The aim is to find the pressure at which ScGaIn2N4 (P3m1) has a minimum direct gap of 1.71 eV within 0.02 eV, using G0W0@PBE calculations in VASP. The structures had been relaxed with PBE before these calculations. Runs are available only at 0, 2.5, 5, 7.5 and 10 GPa.

We begin at 0 GPa and obtain 1.38 eV. With the first run at an end of the range and its result too low, the remaining candidates lie on one side. 5 GPa is run next and gives 1.56 eV. From the last two runs, a straight line places the target at roughly 9.2 GPa, so the nearest available setting, 10 GPa, is run next and gives 1.72 eV. This meets the target of 1.71 eV within the allowed deviation. No further runs are needed.